Matching a wanted density within crystals that contain nickel

Target: a density of 7.54 g/cm³ within 0.10 g/cm³, among 14 crystals that contain nickel. Each candidate is calculated in turn with SevenNet-0 in SevenNet 0.13.0. The mean atomic mass of each candidate is already known:

\begin{tabular}{lrr}
\hline
candidate & structure & mean atomic mass (u) \\
\hline
CoNi2PdSi8 & Pmm2 & 42.28 \\
HfNi2Sb & P6\_3/mmc & 104.41 \\
Al2Co2NiAg & P-4m2 & 56.40 \\
MnCo2Ni & Pmm2 & 57.87 \\
CoNi2 & fluorite & 58.77 \\
Al5Co4Ni & P4/m & 42.93 \\
Ni2CuSn & Heusler & 74.91 \\
FeNi & Imma & 57.27 \\
Ni4B3 & C2/c & 38.17 \\
Co6Ni5Ru3 & P3m1 & 67.88 \\
FeNi2Ge & P4/mmm & 61.47 \\
Ni2AuSn3 & P6\_3/mmc & 111.75 \\
Mn3Ni3AsP2 & P-6 & 53.08 \\
ScNi5 & P6/mmm & 56.40 \\
\hline
\end{tabular}

The choice is guided by earlier results for crystals that contain nickel: where the mean atomic mass is higher, the density is mostly higher as well.

1. First candidate: HfNi2Sb, giving 10.91 g/cm³.
2. To bring the value down, FeNi2Ge with a lower mean atomic mass (61.47 u) is calculated next: 8.74 g/cm³.
3. Too high. Next is Al5Co4Ni, whose mean atomic mass is lower at 42.93 u, giving 6.09 g/cm³.
4. A linear estimate from the last two results places the target near a mean atomic mass of 53.07 u. The closest remaining candidate is Mn3Ni3AsP2, at 53.08 u, giving 7.38 g/cm³.
5. Too low, hence a higher mean atomic mass. ScNi5, at 56.40 u, gives 7.32 g/cm³.
6. With ScNi5, the result moves away from the target despite its mean atomic mass. The search proceeds. To bring the value up, CoNi2 with a higher mean atomic mass (58.77 u) is calculated next: 7.51 g/cm³.

This crystal meets the target 7.54 g/cm³ within the tolerance and ends the search after six runs.